## Mean nearest-neighbour distance of Zr2Nb6C3N5 (P3m1) as a function of biaxial strain in the (0001) plane

Calculations with PET-MAD-S 1.6 in UPET 0.3.1 were used to determine the biaxial strain in the (0001) plane at which the mean nearest-neighbour distance of Zr2Nb6C3N5 (P3m1) reaches 2.2871 Å, within 0.0030 Å. No settings other than -3, -1.5, 0, +1.5 and +3 % were considered in the calculations.

The search is started at 0 %, where 2.2670 Å is obtained. The next run used +1.5 %, which gave 2.2792 Å. This setting was chosen on the side indicated by physics, since stretching a crystal usually moves its atoms apart and the preceding value was too low. A linear estimate through the last two results gives about +2.5 %. The closest available setting, +3 %, is used next and yields 2.2919 Å. No setting met the tolerance. The target 2.2871 Å lies between the results for the neighbouring settings +1.5 % and +3 %, but neither result falls within the tolerance. The closest result, 2.2919 Å, was obtained with +3 %. A linear interpolation between the two results reaches the target at about +2.4 %.